Matching a target mean nearest-neighbour distance within crystals that contain oxygen

Among 11 crystals that contain oxygen, the aim is to find one whose mean nearest-neighbour distance is 2.011 Å, within 0.020 Å. Each candidate is calculated in turn with r2SCAN+D3(BJ) using the unnamed plane-wave code.

For each candidate, the mean atomic mass is already known:

| candidate | structure | mean atomic mass (u) |
|---|---|---|
| SrSiO3 | cubic perovskite | 33 |
| NaLiNb2O6 | R3 | 31 |
| BaSnTeO2 | P4/mmm | 83 |
| LaIO | P4/nmm | 94 |
| ScAuO2 | R-3m | 68 |
| Ba2SrCaNb2O9 | P-3m1 | 49 |
| Lu4Ti3O12 | R-3 | 54 |
| KNbO3 | R3m | 36 |
| CaMgSn2O6 | R3 | 40 |
| RuC3Br2O3 | C2/m | 38 |
| Al2In2S5O | C2 | 46 |

In earlier results for crystals that contain oxygen, mean atomic mass and mean nearest-neighbour distance have mostly risen together, a higher mean atomic mass going with a larger mean nearest-neighbour distance. This helps decide which candidate to try.

Starting with Al2In2S5O, the mean nearest-neighbour distance comes out at 2.246 Å. Since the value is too high, the search turns to a lower mean atomic mass, choosing NaLiNb2O6 (31 u). It gives 1.948 Å. A straight line through the last two results puts the target at a mean atomic mass of about 34 u. Among the crystals left, SrSiO3 comes nearest, at 33 u, and gives 1.974 Å. That is too low, so a crystal with a higher mean atomic mass comes next: KNbO3, whose mean atomic mass is 36 u. It gives 2.067 Å. The search ended without a match. Judging by the results so far and the rule that guided the search, the wanted crystal should have a mean atomic mass between 33 u and 36 u, but none of the untried candidates falls in that range. The closest result was that of SrSiO3, at 1.974 Å.